This section searches 8 oxygen vacancies for one whose defect formation energy is 6.016 eV, within 0.070 eV. Each candidate is calculated in turn with PBEsol in VASP.

The table below collects the maximum shift of a host atom of the candidates, as found in earlier calculations.

| candidate | crystal structure | defect | max. shift of a host atom (Å) |
|---|---|---|---|
| TiSiO4 | C2/m | O vacancy (next to 3 Si), cell of 35 atoms | 1.124 |
| Ba2TiO4 | I4/mmm | O vacancy (next to 2 Ti), cell of 34 atoms | 0.142 |
| MgZn4O5 | Cm | O vacancy (site 2 of 5), cell of 29 atoms | 0.262 |
| ZrTi3O8 | Cmmm | O vacancy (site 2 of 3), cell of 23 atoms | 0.438 |
| MgAlInO4 | R3m | O vacancy (next to 3 Al), cell of 27 atoms | 0.067 |
| Si3SnO8 | C2 | O vacancy (site 1 of 4), cell of 23 atoms | 0.742 |
| SiCO4 | P2_1 | O vacancy (site 3 of 4), cell of 23 atoms | 0.342 |
| MgGeO3 | C2/m | O vacancy (next to 3 Ge and 1 Mg), cell of 29 atoms | 1.141 |

Since earlier results for oxygen vacancies show that those with a larger maximum shift of a host atom mostly have a lower defect formation energy, the maximum shift of a host atom of each candidate offered a guide to where its defect formation energy would lie.

1. The O vacancy in MgZn4O5 is calculated first. Its defect formation energy is 4.236 eV.
2. This is too low, so a crystal with a smaller maximum shift of a host atom is next: the O vacancy in MgAlInO4, whose maximum shift of a host atom is 0.067 Å. It gives 6.282 eV.
3. A straight line through the last two results puts the target at a maximum shift of a host atom of about 0.092 Å. Of the candidates left, the O vacancy in Ba2TiO4 comes nearest (0.142 Å), and it gives 5.497 eV.

Taken together, the results so far and the rule that guided the search place the maximum shift of a host atom of the wanted crystal between 0.067 Å and 0.142 Å. None of the candidates still untried falls within that interval, so the search ends here after three runs. The closest result was that of the O vacancy in MgAlInO4, at 6.282 eV.